Biaxial strain in the (001) plane required for a target in-plane stress of K2Te (antifluorite)

At which biaxial strain in the (001) plane does the in-plane stress of K2Te (antifluorite) reach 0.24 GPa, within 0.05 GPa? Calculations with PBEsol in Quantum ESPRESSO answer this. Settings other than -2, -1, +1 and +2 % are not available.

First run: −1 %, with −0.27 GPa.

With the value too low and given that more stretching needs more tensile stress, the next run uses +1 %. It gives 0.26 GPa. The target 0.24 GPa is met within the tolerance, which ends the search after two runs.